Using PBEsol in VASP 6.6.1, we calculate the mean nearest-neighbour distance of Ga3As2P (P3m1) at several settings of the share of Ga replaced by Al, looking for the one that gives 2.4032 Å within 0.0006 Å. Runs are available at 0, 33.3, 66.7, 77.8 and 100 % and at no other settings.

The first run, at 77.8 %, gives 2.4081 Å. The value is above the target, but a single run does not show the direction. A second run at 33.3 % gives 2.4028 Å. That result is close enough to 2.4032 Å, and we can stop.